# Screening crystals of 5 elements for a target band gap

We sought which of 13 crystals of 5 elements has a band gap of 0.960 eV, within 0.200 eV, calculating the band gap one candidate at a time with HSE06 in the unnamed plane-wave code. Earlier calculations provide the volume per atom for every candidate, as summarized below.

```
candidate	volume per atom (Å³)
Ba2SrCaNb2O9 (P-3m1)	15.2
AlInCu2SeS3 (P1)	20.8
Zr3Mn3Ir3Si2Ge (Imm2)	14.4
BaSrCa2Nb2O9 (P-3m1)	15.6
Ga4Cu2P2SeS3 (C2)	20.0
LiTaNbAgO6 (R3)	11.6
MgAg2GeSe2S2 (Fmm2)	24.3
CdAg2SnTe3S (P1)	31.6
CuAgHgSiTe4 (I-4)	29.9
SrCaTiPtO6 (I-4)	11.6
In2Cu2TeSeS2 (P1)	24.5
CdCu2SnSe2S2 (Fmm2)	23.1
Ag3Te2C3SN3 (Cm)	27.9
```

Among crystals of 5 elements, a larger volume per atom has mostly gone with a smaller band gap in earlier results, and the choice of candidates is guided by this.

1. We began with Ag3Te2C3SN3, whose band gap comes out as 2.957 eV.
2. Being too high, this led us to a candidate with a larger volume per atom, namely CdAg2SnTe3S (31.6 Å³), for which the calculation gives 0.961 eV.

With this result, the search has found the crystal it was looking for, after two runs.